Searching crystals of space group I-4m2 for a target formation energy

Which of 8 crystals of space group I-4m2 has a formation energy of -0.959 eV/atom, within 0.040 eV/atom? The formation energy is calculated with optB88-vdW in CP2K 2026.2, one candidate at a time.

Earlier calculations give the following values of volume per atom for the candidates.

| candidate | volume per atom (Å³) |
|---|---|
| GeSb2Se4 | 27.653 |
| Cd5TeSe4 | 31.247 |
| GeSb2S4 | 24.384 |
| KNbCl6 | 29.103 |
| Sc2GeTe4 | 29.704 |
| GeBi2Te4 | 35.290 |
| GeSb2Te4 | 33.572 |
| AlIn2Sb2As | 32.289 |

Earlier results for crystals of space group I-4m2 show that those with a larger volume per atom mostly have a higher formation energy. This guides the choice of the next candidate.

1. Candidate 1 is GeBi2Te4. The calculation gives -0.055 eV/atom.
2. Too high, so a smaller volume per atom is wanted next. Sc2GeTe4, with 29.704 Å³, gives -0.932 eV/atom.

Since this lies within the tolerance, the search ends with this crystal.